The aim here is to find, among 10 crystals that contain carbon, one with a bulk modulus of 89.41 GPa to within 8.00 GPa. Each candidate gets its own MACE-MPA-0 calculation in MACE 0.3.16, one after the other. Here is the formation energy of every candidate, as found in earlier calculations.

```
candidate  structure  formation energy (eV/atom)
ZrHf3C4        Pm-3m                       -0.99
TiVC2         P4/mmm                       -0.71
Hf3Ti2C5        Immm                       -0.92
TiNb4CN4        P3m1                       -0.95
ZrVSiC        P4/mmm                       -0.16
Hf5Al2C3        R-3m                       -0.81
W4GeC3         P-43m                        0.65
TaCrWC          P3m1                        0.03
Si5SnPbC5       P3m1                        0.17
CrFeB7C           Pm                       -0.12
```

For crystals that contain carbon, past results suggest that a lower bulk modulus usually comes with a higher formation energy. We pick candidates with that in mind.

First up is ZrHf3C4, with a bulk modulus of 283.47 GPa. The result is above the target, so the next pick has a higher formation energy. That is Si5SnPbC5, with 0.17 eV/atom, and it gives 92.28 GPa. The target of 89.41 GPa is met by Si5SnPbC5, at 92.28 GPa, and we stop there after two runs.